Our question is at what strain along [0001] under uniaxial stress the band gap of Ge3N4 (P6_3/m) reaches 1.84 eV, allowing a tolerance of 0.01 eV. To answer it, we run calculations with PBE in VASP 6.6.1. Only -1.6, -0.8, 0, +0.8 and +1.6 % are available as settings for the runs, and any answer must be chosen from among them.

To get started, we calculate at 0 % and obtain 1.86 eV. The value is above the target. Since one run does not show the direction, we try -1.6 % next and get 1.89 eV.

From a linear estimate based on the latest two runs, the target should be reached at about +1.07 %. We choose +0.8 % as the nearest setting and obtain 1.84 eV. The result lies within the tolerance, which means the search is finished. Reaching 1.84 eV took three runs.